**Finding the strain along [0001] under uniaxial stress that gives SiGe3C (R3m) the wanted volume per atom**

Which strain along [0001] under uniaxial stress gives SiGe3C (R3m) a volume per atom of 18.05 Å³, within 0.01 Å³? Calculations with PBEsol in SIESTA will tell us. The runs available to us cover -3, -2, -1 and 0 %, and nothing in between.

The first run, at 0 %, gives 18.15 Å³. So far the result is too high. We know that stretching a crystal usually gives it more volume. That points us to -1 %, which comes out at 18.05 Å³. Here the result is inside the tolerance, and the search is done after two runs.